The question here is at which strain along [010] under uniaxial stress the transverse strain of Au2P3 (C2/m) reaches -0.333 %, within 0.070 %. It is answered with PBEsol calculations in VASP 6.6.1. Calculations for this entry are available only at -1.6, -0.8, +0.8 and +1.6 %.

The first run, at -1.6 %, gives 0.688 %. The value so far is too high, and since a crystal that is stretched in one direction usually shrinks across it, the next setting to try is -0.8 %, which gives 0.340 %. A straight line through the last two runs reaches the target at about +0.75 %. The nearest available setting is +0.8 %, which gives -0.324 %. This meets the target of -0.333 % within the tolerance, and the search is complete.

The table that follows lists each of these runs in turn, in the order they were made.

```
strain (%)  transverse strain (%)
-1.6                        0.688
-0.8                        0.340
0.8                        -0.324
```